The question here concerns MgZnO2 (R-3m): what strain along [1-100] under uniaxial stress brings its transverse strain to 0.24 %, give or take 0.05 %? Calculations with PET-OMAD-S, carried out in UPET 0.3.1, provide the answer. A run is possible at each of -2, -1, +1 and +2 %, and these are the only settings we can use.

The first run, at +1 %, gives -0.27 %. The result up to this point is too low. It is known that a crystal that is stretched in one direction usually shrinks across it, so the setting has to be shifted accordingly, and with -1 % the calculation gives 0.27 %. This meets the target of 0.24 % within the tolerance, and so the search is finished. An interpolation between the runs places the setting for exactly 0.24 % at about -0.89 %.